We look for the biaxial strain in the (100) plane at which Fe3C (Pnma) has a mean nearest-neighbour distance of 1.9737 Å. A deviation of up to 0.0005 Å is accepted. Each run is a MACE-MPA-0 calculation with MACE. Runs can be done at -1.5, -0.75, 0, +0.75 and +1.5 % and nowhere else. Any answer has to come from one of these settings.

At 0 %, the first calculation gives 1.9782 Å. The search stands at a value that is too high. It is known that stretching a crystal usually moves its atoms apart. Following that, the next setting is −1.5 %. It gives 1.9736 Å.

The result falls within the tolerance. The search is done, with two runs in total. If exactly 1.9737 Å is needed, interpolation points to about −1.467 %.